Which of 16 crystals that contain zirconium has a transverse speed of sound of 3.429 km/s, within 0.090 km/s? The transverse speed of sound is calculated for one candidate at a time, with SevenNet-0 in SevenNet.

Earlier calculations give the mean nearest-neighbour distance of each candidate. The table lists these values.

```
candidate            mean nearest-neighbour distance (Å)
Ba3Zr2O7 (I4/mmm)                                   2.29
ZrVN2 (Pmmm)                                        2.18
ZrHfVO6 (P3m1)                                      2.11
ZrMn2 (cubic Laves)                                 2.63
ZrHfNbN3 (P3m1)                                     2.24
ZrWN2 (P-3m1)                                       2.22
ZrHf5C2 (C2)                                        2.27
ErZrHf2 (Pmm2)                                      3.18
Ba2SrZr3O9 (Pmm2)                                   2.26
Zr3HfMn8 (P3m1)                                     2.58
ZrV3 (Fm-3m)                                        2.74
Zr2CO (R-3m)                                        2.31
ZrHfSeC (R3m)                                       2.44
Zr4CN3 (C2/m)                                       2.31
Zr2SiSnO8 (I-4m2)                                   1.86
CaZr4O8 (R-3m)                                      2.19
```

For crystals that contain zirconium, earlier results link the mean nearest-neighbour distance and the transverse speed of sound. A larger mean nearest-neighbour distance mostly means a lower transverse speed of sound. The choice of candidates follows this rule.

The first candidate is ZrVN2. Its transverse speed of sound comes out at 3.307 km/s. Too low. A crystal with a smaller mean nearest-neighbour distance is next. ZrHfVO6 has 2.11 Å and gives 3.322 km/s. This is too low, so the next candidate has a smaller mean nearest-neighbour distance: Zr2SiSnO8, with 1.86 Å. It gives 3.446 km/s. This crystal is the one we looked for. The search ends here.